### Matching a target Debye temperature within crystals of space group C2

Task: among 11 crystals of space group C2, find one with a Debye temperature of 287.8 K, within 8.0 K. I compute one candidate at a time, using PBE in VASP 6.6.1. The mean atomic mass is known in advance for all candidates:

```
candidate  mean atomic mass (u)
TeSe5                      87.1
Mg2C2S3O3                  21.7
Zr2GeO6                    39.0
LiScBi2O7                  52.9
Al2B3As5                   46.1
Cd4P6ICl                   66.5
Si2Te3S                    78.5
In2SeS2                    74.5
Ge2SnO6                    40.0
Si3SnO8                    27.6
Si2SeS3                    38.6
```

For crystals of space group C2, I know from earlier results that the Debye temperature is mostly lower when the mean atomic mass is higher. I pick candidates accordingly.

First candidate: Si3SnO8. Result: 365.5 K.

Too high. Moving to a higher mean atomic mass, the next choice is Ge2SnO6 (40.0 u), which yields 263.9 K.

Linear estimate: the target lies near a mean atomic mass of 37.1 u. The closest remaining candidate is Si2SeS3 (38.6 u), which gives 293.2 K.

This crystal fits, which ends the search.